Tuning the minimum direct gap of NaHO (Pbcm) through the biaxial strain in the (010) plane

Using PBEsol in Quantum ESPRESSO, we look for the biaxial strain in the (010) plane that brings the minimum direct gap of NaHO (Pbcm) to 3.262 eV, within 0.008 eV. Keep in mind, though, that runs are possible at -0.75, 0, +0.75 and +1.5 % and nowhere in between.

The first run is at 0 %, and it comes out at 3.360 eV.

That is too high, and from a single run we can't tell which way to move, so the second run goes at +1.5 %. It gives 3.264 eV. That result is within the tolerance, and the search ends.